The aim is to find the biaxial strain in the (0001) plane at which WMoSe4 (P-3m1) has a band gap of 0.368 eV, to within 0.020 eV. Calculations use PBE+D3(BJ) in GPAW. Runs are possible only at 0, +1.5, +3 and +4.5 %, so the answer is limited to these settings.

Starting from 0 %, the calculation returns 0.752 eV. Run one was made at the edge of the available settings. Its value was too high, which leaves settings on one side only. Setting +1.5 % comes next and gives 0.727 eV.

Right direction, not far enough: we move on to +3 % and obtain 0.584 eV. A linear estimate from the last two runs puts the target near +5.3 %. We run at +4.5 %, the closest available setting, and obtain 0.378 eV. The result is close enough to 0.368 eV, and no further runs are needed.